**How the biaxial strain in the (0001) plane changes the density of TiSiC2 (P3m1)**

Which biaxial strain in the (0001) plane gives TiSiC2 (P3m1) a density of 3.54 g/cm³? We accept any result within 0.01 g/cm³. To find out, we run PET-OMAD-S+D3(BJ) calculations in UPET 0.3.1. Only the following settings can be chosen for a run: 0, +1.2, +2.4 and +3.6 %.

First we try +3.6 %. We obtain 3.49 g/cm³. The current value is too low. Here the physics helps, since stretching a crystal usually lowers its density. The next setting is therefore +1.2 %. It gives 3.59 g/cm³. The last two runs define a straight line. That line hits the target near +2.4 %. We run at +2.4 %, the nearest setting, and obtain 3.54 g/cm³. That is what we wanted. The target of 3.54 g/cm³ is reached within the tolerance, and the search ends after three runs.

The table below lists every run described above, in the order in which it was made.

| strain (%) | density (g/cm³) |
|---|---|
| 3.6 | 3.49 |
| 1.2 | 3.59 |
| 2.4 | 3.54 |